Among 13 crystals of space group R-3m, we look for one with a Debye temperature of 652 K, within 10 K. The Debye temperature is calculated for one candidate at a time with rigid-ion Morse in LAMMPS. The mean atomic mass of every candidate is already known and is listed in the table below.

```
candidate,mean atomic mass (u)
Mg3ZnGe2O8,29.4
Ti2Mn3NiO8,31.9
Ca4ZnO5,30.6
SrMgO2,36.0
Mg3ZnSi2O8,23.0
Zr4GeO10,39.8
LiAlO2,16.5
ZrTiO4,33.8
Mg3ZnSn2O8,36.0
BaGeO3,51.6
MgZn3Ge2O8,35.3
Zr4TiO10,38.2
Mg4ZnO5,24.3
```

Previous results for crystals of space group R-3m point to a pattern. Those with a higher mean atomic mass tend to have a lower Debye temperature, and this pattern steers the search.

1. The first candidate is Ti2Mn3NiO8, whose Debye temperature comes out at 564 K.
2. Since the value falls short, the search moves to Mg3ZnGe2O8, whose mean atomic mass of 29.4 u is lower. It gives 651 K.

With this, the target of 652 K is met within the tolerance, and the search among the crystals is over.